# Search among crystals that contain sodium for a given bulk modulus

Of 10 crystals that contain sodium, one with a bulk modulus of 5.99 GPa, within 0.90 GPa, is sought. Each candidate is calculated in turn with PET-OMAD-S in UPET 0.3.1. For each candidate, the mean nearest-neighbour distance is already available from earlier calculations:

```
candidate   structure  mean nearest-neighbour distance (Å)
NaGaSe2          R-3m                                2.702
Na2LiCuSe2      P-6m2                                2.631
NaSbO3            R-3                                2.066
Na2MgSnSe4       C2/m                                2.755
NaAgHgTe2       P-4m2                                2.884
NaAgTe         P4/nmm                                2.981
NaLiAg6I8       F-43m                                2.812
KNa2         P6_3/mmc                                3.863
NaLiGe2            C2                                2.679
Cs2NaInF6       Fm-3m                                2.330
```

Trend for crystals that contain sodium from earlier results: larger mean nearest-neighbour distance, mostly lower bulk modulus. The candidates are chosen accordingly.

The first candidate is NaLiAg6I8. Its bulk modulus: 24.26 GPa. Since the last result is too high, the next candidate has a larger mean nearest-neighbour distance: NaAgHgTe2, at 2.884 Å, giving 37.15 GPa. The result for NaAgHgTe2 moved away from the target, against the rule of thumb. So mean nearest-neighbour distance is not all that counts. The search continues. Since the last result is too high, the next candidate has a larger mean nearest-neighbour distance: KNa2, at 3.863 Å, giving 6.16 GPa. The target is 5.99 GPa, and this crystal meets it. Total: three runs.